The aim was to find the biaxial strain in the (111) plane at which Cu3Pd (Cu3Au type) attained a volume per atom of 12.036 Å³ within 0.020 Å³. Calculations were performed with MEAM in LAMMPS. Only the settings -1, 0, +1 and +2 % were available for the calculations.

A first calculation was performed at −1 % and yielded 11.898 Å³. It is known that stretching a crystal usually gives it more volume. As the current value was too low, 0 % was tried next and yielded 12.047 Å³. This result, 12.047 Å³ at 0 %, satisfied the target of 12.036 Å³, and the search ended after two runs.